Finding the pressure that gives Ag2Ge2O3 (R-3m) a chosen volume per atom

For Ag2Ge2O3 (R-3m), we look for the pressure at which the volume per atom equals 13.81 Å³ within 0.04 Å³. Each run uses PBEsol in GPAW. We can run the calculation only at 0, 1.5, 3, 4.5 and 6 GPa.

We start the search at 4.5 GPa, which gives 13.63 Å³. So far the value is too low. Given that pressure lowers the volume per atom, the search turns to 3 GPa, where the calculation yields 13.83 Å³. Here the result reaches the target of 13.81 Å³ within the tolerance, and the search ends.